Among 10 crystals that contain magnesium, one with an elastic constant C12 of 44.3 GPa (tolerance 3.0 GPa) is wanted. Candidates are calculated singly with optB88-vdW in SIESTA. Known values of formation energy from earlier calculations are collected here for all candidates.

| candidate | structure | formation energy (eV/atom) |
|---|---|---|
| Mg4SiSnO8 | F-43m | -2.82 |
| Mg2InAgSe4 | I-42m | -0.87 |
| LiMgBi | P4/nmm | -0.42 |
| MgSnO2 | P4mm | -2.05 |
| Mg4SiPbO8 | F-43m | -2.63 |
| LiMgSb | P4/nmm | -0.55 |
| Mg2Sn | antifluorite | -0.23 |
| LiMgAgSn | F-43m | -0.25 |
| K2MgI4 | I4/mmm | -1.81 |
| Mg3Se2S | I-4m2 | -1.49 |

The choice of candidate follows a trend seen in earlier results for crystals that contain magnesium: a higher formation energy mostly comes with a lower elastic constant C12. For Mg4SiSnO8, the first candidate, the calculated elastic constant C12 is 106.8 GPa. Above the target, so the search turns to a higher formation energy. Mg2InAgSe4, at -0.87 eV/atom, yields 44.9 GPa. This crystal meets the target of 44.3 GPa within tolerance, so the search stops.